This entry seeks the share of Ir replaced by Co at which Ir (fcc) has a density of 22.4 g/cm³. A deviation of 0.7 g/cm³ is accepted. The runs use PBEsol in GPAW. Each run must use one of the settings 0, 25, 50, 75 and 100 %.

At 75 % the result is 13.6 g/cm³.

The result is too low. A second point is needed to find the direction. At 25 % the value is 20.1 g/cm³.

The last two runs define a straight line. It meets the target at about 7 %. At 0 %, the nearest setting, the value is 22.7 g/cm³.

This lies within the tolerance, and the search ends.

All runs described above appear in the following table. They are given in the order of execution.

| share replaced (%) | density (g/cm³) |
|---|---|
| 75 | 13.6 |
| 25 | 20.1 |
| 0 | 22.7 |